### Strain along [100] under uniaxial stress as a handle on the volume per atom of Ca2SnPBr3 (P4/mmm)

What we want is the strain along [100] under uniaxial stress at which Ca2SnPBr3 (P4/mmm) has a volume per atom of 29.143 Å³, give or take 0.030 Å³. To find it, we run PBEsol calculations in CP2K. Our options for the calculation are -0.75, 0, +0.75 and +1.5 %. Any answer has to be one of these.

The first run, at +1.5 %, gives 29.657 Å³.

Here is the reasoning. The value is too high, and stretching a crystal usually gives it more volume. Following that, we pick 0 % and get 29.323 Å³.

From a linear estimate based on the last two runs, the target should be near −0.81 %, so the next run is at −0.75 %, the nearest available, giving 29.155 Å³.

That is within the tolerance, so we stop.